# Among crystals that contain tin, one crystal with the wanted Debye temperature

Among 13 crystals that contain tin, the search is for a crystal with a Debye temperature of 365.34 K, allowing 10.00 K. Each candidate's Debye temperature is computed in turn with PBEsol in the unnamed code.

The table below gives the known mean atomic mass of every candidate.

| candidate | structure | mean atomic mass (u) |
|---|---|---|
| MgSnAsP | R3m | 62.23 |
| CaCoNiSn2 | I-4m2 | 79.02 |
| HfSnO4 | Pmn2_1 | 60.20 |
| Si9Ge2Sn | P31m | 43.06 |
| SnSiO4 | I4_1md | 35.13 |
| CdSnO3 | R32 | 55.82 |
| Ge3Sn3N8 | R-3m | 49.01 |
| Ge3Sn | Fmm2 | 84.15 |
| Ge2SnN4 | I-42d | 45.71 |
| Si7Sn5 | P3m1 | 65.85 |
| Si4Sn | C2/m | 46.21 |
| Si5Sn2C | Cmm2 | 48.73 |
| Ge5SnN8 | I-4 | 42.42 |

For crystals that contain tin, earlier work suggests a general tendency: where the mean atomic mass is higher, the Debye temperature is mostly lower. The search makes use of this.

1. The first calculation, for Si9Ge2Sn, yields 480.26 K.
2. The result exceeds the target, and the search turns to a higher mean atomic mass. The choice is CdSnO3, at 55.82 u, which yields 372.34 K.

That matches the target of 365.34 K, so this crystal is the one being looked for.